The question is which of 9 crystals of space group R-3m reaches a formation energy of -3.262 eV/atom, give or take 0.100 eV/atom. Each candidate gets its own MACE-MPA-0 calculation in MACE. The table below collects the mean nearest-neighbour distance of the candidates, as found in earlier calculations.

| candidate | mean nearest-neighbour distance (Å) |
|---|---|
| ScInN2 | 2.28 |
| Co3PtGeS2 | 2.29 |
| Nb3CrN4 | 2.15 |
| ZrTiO4 | 2.12 |
| Mn2CdFe4Ge | 2.43 |
| Cu3Au3Sn2 | 2.75 |
| Zr2HfNbO8 | 2.19 |
| La4Hf3TiO14 | 2.13 |
| NaLaO2 | 2.50 |

For crystals of space group R-3m, a larger mean nearest-neighbour distance has mostly gone with a higher formation energy in earlier results, so that's a useful guide here.

First up is Cu3Au3Sn2: 0.024 eV/atom.

The value being too high, the search turns to Co3PtGeS2, which has a smaller mean nearest-neighbour distance (2.29 Å). Its calculated value is -0.093 eV/atom.

Too high. Next is ZrTiO4, whose mean nearest-neighbour distance is smaller at 2.12 Å, and it gives -3.170 eV/atom.

This crystal fits, and the search ends after three runs.